Mean nearest-neighbour distance of In5Sb3P2 (R3m) as a function of biaxial strain in the (11-20) plane

For In5Sb3P2 (R3m), the biaxial strain in the (11-20) plane that gives a mean nearest-neighbour distance of 2.642 Å within 0.001 Å is determined with PET-MAD-S 1.6+D3(BJ), using UPET. No settings other than -2.25, -1.5, -0.75 and 0 % can be used for runs.

A first run is made at −0.75 % and gives 2.652 Å. Because stretching a crystal usually moves its atoms apart, and the value so far is too high, the search was moved to −2.25 %. A value of 2.633 Å was found. From a straight line through the two most recent results, the target is expected near −1.54 %. At −1.5 %, the closest available setting, 2.642 Å is obtained. With this, 2.642 Å is reached within the tolerance, and no further setting is tried.

A complete list of the runs, in the order in which they were carried out, is given below.

| strain (%) | mean nearest-neighbour distance (Å) |
|---|---|
| −0.75 | 2.652 |
| −2.25 | 2.633 |
| −1.5 | 2.642 |